**Setting the Debye temperature of BaAlGeH (P3m1) by strain along [0001] under uniaxial stress**

This memo records a search for the strain along [0001] under uniaxial stress at which BaAlGeH (P3m1) has a Debye temperature of 345.92 K, within 0.50 K, using PBEsol in Quantum ESPRESSO. The set of permitted settings is -1.6, -0.8, 0, +0.8 and +1.6 %. Runs outside this set are not possible.

The search starts at -0.8 %, which gives 348.18 K. This is above the target. One run does not show which direction to go, so a second run is made at +0.8 %. It gives 343.67 K. Drawing a straight line through the last two points puts the target near 0.00 %. The run at 0 %, the closest available setting, gives 345.98 K. The target of 345.92 K is met within tolerance, and the search stops here.